Which strain along [100] under uniaxial stress brings W2Mo3 (C2/m) to the wanted volume per atom?

We calculate the volume per atom of W2Mo3 (C2/m) with PBEsol in GPAW 26.7.0 at several values of the strain along [100] under uniaxial stress, and stop when it reaches 15.36 Å³ within 0.01 Å³. We restrict the search to -1.5, -0.75, 0, +0.75 and +1.5 %, since the setup allows runs at these settings only.

We begin with a run at 0 %, which gives 15.46 Å³.

The current value is too high, and stretching a crystal usually gives it more volume. The next run therefore uses -1.5 % and returns 15.36 Å³.

This falls within the tolerance, which completes the search in two runs.